Which of 11 crystals that contain tantalum has a net spin moment per atom of 1.02 μB, within 0.04 μB? We calculate net spin moment per atom for one candidate at a time, at the r2SCAN level with the unnamed plane-wave code.

Previously calculated values of the density of states near the Fermi level for all candidates are collected in the table that follows.

| candidate | DOS within 0.2 eV of the Fermi level (states/eV per atom) |
|---|---|
| TaCrMoC3 (P3m1) | 0.449 |
| Ti2Ta3N5 (P-6m2) | 0.207 |
| TaCo5 (C2/m) | 0.807 |
| Ba2TaRuO6 (P4/mmm) | 0.199 |
| TaRu2Ge (P4/mmm) | 0.561 |
| Ta2CoRu (P4/mmm) | 0.587 |
| Ba2TaRuO6 (Fm-3m) | 0.338 |
| TaCo2 (cubic Laves) | 0.778 |
| Ta2MnCrW2 (C2/m) | 0.706 |
| TiTaO4 (P-4m2) | 0.335 |
| LiErTa (P6_3/mmc) | 1.634 |

Within crystals that contain tantalum, previous results link a higher density of states near the Fermi level mostly to a larger net spin moment per atom. The next candidate is chosen with this in mind.

The first candidate, Ba2TaRuO6 (P4/mmm), gives a net spin moment per atom of 0.11 μB.

Next is TaCo5, whose density of states near the Fermi level of 0.807 states/eV per atom is higher. Its result is 1.12 μB.

Following a straight line through the last two results points to a density of states near the Fermi level of roughly 0.747 states/eV per atom. The nearest candidate, TaCo2 with 0.778 states/eV per atom, gives 1.04 μB.

This crystal is the one sought, and the search ends after three runs.